The question: which of 11 crystals that contain cobalt has a Young's modulus of 333.3 GPa, within 9.0 GPa? We calculate the Young's modulus with r2SCAN in GPAW 26.7.0, one candidate at a time. Here is the formation energy for each candidate, taken from earlier calculations.

| candidate | structure | formation energy (eV/atom) |
|---|---|---|
| CoGe2 | I4/mcm | 0.035 |
| CoPt3 | Cu3Au type | -0.142 |
| Al2Co | antifluorite | -0.198 |
| CoGe2 | I4/mmm | 0.359 |
| LiCoIrSi | F-43m | -0.509 |
| MnCo2Ge | Heusler | -0.288 |
| CoGe2 | fluorite | -0.032 |
| LiCo2Si | Heusler | -0.283 |
| ZrCoP | half-Heusler | -1.016 |
| CoSi | P2_13 | -0.477 |
| CoGe2 | rutile | 0.047 |

For crystals that contain cobalt, earlier results suggest a simple rule: a higher formation energy mostly means a lower Young's modulus. We follow it here.

1. The first candidate, MnCo2Ge, comes out at 277.3 GPa.
2. Too low, so we move to a lower formation energy and try CoSi (-0.477 eV/atom), which gives 334.0 GPa.

That is within the tolerance, so the search is over.